We want a crystal among 11 films that contain vanadium whose density of states near the Fermi level is 0.4 states/eV per atom to within 0.1 states/eV per atom. Each candidate is calculated separately with PBEsol in Quantum ESPRESSO 7.5.

The table lists the mean nearest-neighbour distance of each candidate, taken from earlier calculations.

```
candidate,crystal structure,film,mean nearest-neighbour distance (Å)
V2Cr3Mo5(010),–,"11 Å, V at the surface",2.55
Ta2V(110),I4/mmm,4.5 Å,2.51
VZn2Au(110),P4/mmm,3.9 Å,2.57
VSiC2(11-20),P3m1,6.2 Å,1.84
HfTi2V2N5(001),Immm,22.4 Å,2.05
VAlO3(0001),R-3,13.6 Å,1.87
NbVO4(100),P-42_1m,4.7 Å,1.85
VPt3(100),I4/mmm,5.8 Å,2.67
NbVC(11-20),P3m1,7.5 Å,2.01
TiVN2(110),P4/mmm,8.3 Å,2.01
VSi2(0001),–,"10 Å, V at the surface",2.47
```

The choice follows a trend from earlier results for films that contain vanadium: where the mean nearest-neighbour distance is larger, the density of states near the Fermi level is mostly higher as well.

1. The search starts with TiVN2(110), which yields 0.7 states/eV per atom.
2. To bring the value down, the next choice has a smaller mean nearest-neighbour distance: VSiC2(11-20), with 1.84 Å, giving 0.5 states/eV per atom.

The result meets the target, so this crystal ends the search.